**Controlling the lattice parameter c of VCuI2F (P2/m) by pressure**

At what pressure does the lattice parameter c of VCuI2F (P2/m) reach 7.55 Å within 0.01 Å? Runs with PBEsol in the unnamed plane-wave code settle this. Calculations are available only at 0, 1.5, 3 and 6 GPa, so the answer must be chosen from these settings.

In the first run, at 0 GPa, the value obtained is 7.67 Å. The value so far is too high. Since pressure usually shortens the lattice parameters, the next run uses 3 GPa, which gives 7.55 Å. This meets the target of 7.55 Å within the tolerance, and no further runs are needed.